### Finding a target minimum direct gap among crystals that contain tin

The runs below search 14 crystals that contain tin for one whose minimum direct gap is 0.54 eV, allowing 0.05 eV either way. Each run covers one candidate and uses PBE+D3(BJ) in VASP 6.6.1.

Previous calculations provide the formation energy of each candidate. They are summarised in the table below.

```
candidate          formation energy (eV/atom)
SnS2 (P6_3mc)                         −0.5295
Ba2SnPbF8 (P4mm)                      −3.1245
ZrSn2Se2S4 (P3m1)                     −0.8212
HfSn2S6 (R-3)                         −0.8475
TiSnN2Cl2 (Pmm2)                      −0.8642
SnPb3I8 (P2/m)                        −0.9046
ZrSnSe4 (P-3m1)                       −0.8526
GeSn3S8 (P2/m)                        −0.4698
SnO2 (P6_3mc)                         −1.5714
HfSn4S10 (P-3m1)                      −0.7622
SnSe2 (P6_3mc)                        −0.3666
ZnSnBr6 (R3)                          −0.9439
Pt2Sn2SeS7 (Cm)                       −0.4884
MoSnTeO8 (P3m1)                       −1.3679
```

Among crystals that contain tin, earlier results suggest that the minimum direct gap mostly falls as the formation energy rises. The search uses this to choose the next candidate. The search begins with ZnSnBr6, which gives 1.96 eV. To bring the result down, the search picks a crystal with a higher formation energy: SnSe2 (−0.3666 eV/atom). It gives 0.52 eV. With this result the search is complete. It took two runs in total.